### Share of Br replaced by Cl as a means of setting the band gap of CsAg2Br3 (Cmcm)

For CsAg2Br3 (Cmcm), we seek the share of Br replaced by Cl that yields a band gap of 3.455 eV to within 0.020 eV, by means of HSE06@PBE calculations in GPAW 26.7.0. All structures had been optimised with r2SCAN before the present calculations. The settings considered here are limited to 0, 33.3, 66.7, 83.3 and 100 %.

Starting at 100 %, we obtain 3.717 eV. The starting setting lay at the end of the available range and produced a value that was too high. Only settings on one side are thus admissible, and 83.3 %, tested next, gives 3.579 eV. A straight line through the last two runs reaches the target at approximately 68 %. The nearest available setting, 66.7 %, gives 3.469 eV. Agreement with 3.455 eV is thus achieved within the tolerance, concluding the search after three runs.